The mean nearest-neighbour distance of crystals that contain bromine: locating a chosen value

Here 12 crystals that contain bromine are searched for a mean nearest-neighbour distance of 3.10 Å, within 0.05 Å, with one candidate at a time calculated by PBEsol in GPAW 26.7.0. The table below lists the mean atomic mass, already known, for each candidate.

| candidate | mean atomic mass (u) |
|---|---|
| Rb2AgSbBr6 (Fm-3m) | 88.00 |
| CdHgPBr (Pmm2) | 105.97 |
| CsRbAl2BrCl5 (Imm2) | 52.95 |
| RbNaCuBr4 (I-4m2) | 70.23 |
| LiMgHBr2 (P2/m) | 38.41 |
| RbAlPBr (Cc) | 55.83 |
| K2AgBr3 (P-3m1) | 70.96 |
| CsBr (CsCl type) | 106.41 |
| Cs2MgCdBr6 (P-3m1) | 88.20 |
| Fe2PBr (R-3m) | 55.64 |
| Cs2IBr (Pmma) | 118.16 |
| RbSn2AsBr2 (P-6m2) | 92.94 |

Earlier results for crystals that contain bromine show that those with a higher mean atomic mass mostly have a larger mean nearest-neighbour distance, which guides the choice among these candidates.

To begin with, CsRbAl2BrCl5 is calculated and yields 2.67 Å. Too low a result calls for a higher mean atomic mass, and K2AgBr3, with 70.96 u, gives 3.06 Å. The crystal thus meets the target within the tolerance, and the search ended.